## Pressure as a control parameter for the mean nearest-neighbour distance of AlCuO2 (R-3m)

The mean nearest-neighbour distance of AlCuO2 (R-3m) was calculated with VASP 6.6.1 at the PBEsol level for several values of the pressure, until a value of 1.849 Å was reached within 0.001 Å. Runs can be performed only at the settings 0, 2, 4, 6 and 8 GPa, and no intermediate values are accessible.

At 0 GPa, a value of 1.869 Å was obtained. The value obtained so far was too high. Since pressure usually brings the atoms closer together, the search moved to 4 GPa, which gave 1.858 Å. A linear estimate from the previous two runs suggests 7.3 GPa. Accordingly, 8 GPa was chosen as the nearest available setting, yielding 1.848 Å. This is within the tolerance, and the search was therefore ended.